At which share of Te replaced by S does the mean nearest-neighbour distance of ZnTe (zinc blende) reach 2.4925 Å, within 0.0200 Å? We answer this with MACE-MPA-0+D3(BJ) calculations in MACE. Runs are only possible at the following settings: 0, 25, 50, 75 and 100 %.

The search begins at 0 %, with a result of 2.6494 Å. Next came 50 %, which gave 2.4400 Å. It was chosen because the first run, made at the outermost setting, had produced a value that was too high, leaving only the settings on one side. Because the target sits between the values at 0 % and 50 %, we choose 25 % next and obtain 2.4809 Å. The result falls within the tolerance, which completes the search in three runs.